## Adjustment of the in-plane stress of SrCl2 (fluorite) by biaxial strain in the (110) plane

The following runs, performed with PBEsol in VASP, seek the biaxial strain in the (110) plane that brings the in-plane stress of SrCl2 (fluorite) to -0.3 GPa, with a tolerance of 0.1 GPa. Calculations are available only at the following settings: -1, -0.5, +0.5 and +1 %.

The initial setting is +0.5 %, and the corresponding result is 0.3 GPa. So far the result is too high. It is known that more stretching needs more tensile stress. The search therefore moves to -1 %, which yields -0.6 GPa. A linear estimate based on the last two results places the target near -0.50 %. The closest setting that can be used is -0.5 %, and it yields -0.3 GPa. This lies within the tolerance around the target of -0.3 GPa, and the search ends after three runs.